Aim of this series: the biaxial strain in the (001) plane giving NiPtGe2 (P2_1/m) a density of 11.36 g/cm³ within 0.01 g/cm³, found from runs with SCAN in VASP. The runs were limited to -1, -0.5, 0, +0.5 and +1 %. No other settings were possible.

A first calculation at +1 % gave 11.31 g/cm³.

So far the result was too low. It is known that stretching a crystal usually lowers its density. On that basis 0 % was chosen next. It gave 11.40 g/cm³.

A straight line through the last two runs reached the target at about +0.44 %. The nearest available setting was +0.5 %, which gave 11.36 g/cm³.

This result was close enough to the target of 11.36 g/cm³, within the tolerance, and the search was finished.